The aim is to find the biaxial strain in the (100) plane at which FeCo2NiB4 (Pm) has a volume per atom of 7.532 Å³, to within 0.020 Å³. I use MACE-MPA-0 in MACE. The settings I can compute are limited to -4.5, -3, -1.5 and 0 %.

Starting at -4.5 %, I get 7.425 Å³. My current result is too low, and stretching a crystal usually gives it more volume. I therefore chose -3 % and obtained 7.533 Å³. This result lies within the tolerance of the target, and I stop after two runs. Exactly 7.532 Å³ would lie at roughly -3.01 %, interpolating between runs.